For MgZn2CdO4 (P3m1), which biaxial strain in the (0001) plane gives a density of 5.02 g/cm³? Within 0.01 g/cm³ is close enough. Calculations with MACE-MPA-0 in MACE will tell. The available settings are 0, +0.75, +1.5 and +2.25 %. No others can be run.

Run one, at 0 %, returns 5.14 g/cm³. The current value is too high. It is known that stretching a crystal usually lowers its density. This points towards +0.75 %, which gives 5.10 g/cm³. A straight line through the last two runs reaches the target at about +2.25 %. The nearest setting available is +2.25 %. It gives 5.02 g/cm³. This is within the tolerance, so the search ends.